The question is which thickness of a film with (100) faces gives TiTa (Cmmm) a density of states near the Fermi level of 1.400 states/eV per atom, within a tolerance of 0.008 states/eV per atom. Each step is a calculation with PBEsol, carried out in VASP. Runs are available at 4.9, 6.5, 8.1 and 9.7 Å and at no other settings.

At 9.7 Å, the opening run comes out at 1.537 states/eV per atom.

The search began at the edge of the range, where the result turned out too high. That narrowed the options to settings on one side only, and the following run, with 6.5 Å, gives 1.378 states/eV per atom.

The target lies between the results at 6.5 Å and 9.7 Å, so the next run is made at 8.1 Å, which falls between the two. It gives 1.397 states/eV per atom.

The result sits close enough to the target to count as a hit, and the search finishes after three runs.